This section searches 9 crystals that contain copper for a crystal with a density of 10.72 g/cm³, to within 0.20 g/cm³. Each candidate in turn is calculated in UPET with PET-OMat-S. The following table gives the mean atomic mass, known already, for all candidates.

```
candidate,structure,mean atomic mass (u)
Mn2Ni3Cu3,P4mm,59.6
Al2Ni5Cu,I4/mmm,51.4
ZrCuSiAs,P4/nmm,64.4
Cu4AgS4,P-3m1,54.5
TiCu2Mo,Pmn2_1,67.7
NiCu2Sn,Amm2,76.1
In2CuSn,P4/mmm,103.0
NiCu2Pt,C2/m,95.2
Ni2Cu3,C2/m,61.6
```

For crystals that contain copper, earlier results link a higher mean atomic mass to a higher density in most cases. The choice of the next candidate follows this rule. A first calculation, for Ni2Cu3, yields a density of 9.06 g/cm³. Below the target as it is, this result calls for a crystal with a higher mean atomic mass. The choice falls on NiCu2Sn, with 76.1 u, which gives 9.13 g/cm³. Being too low, the value points to a higher mean atomic mass. Accordingly, NiCu2Pt (95.2 u) is calculated next, giving 12.58 g/cm³. No further candidate remains whose mean atomic mass lies between 76.1 u and 95.2 u, the range in which the results so far and the rule of the search locate a crystal with 10.72 g/cm³. The best approach to it was made by NiCu2Sn, at 9.13 g/cm³, and the search is concluded.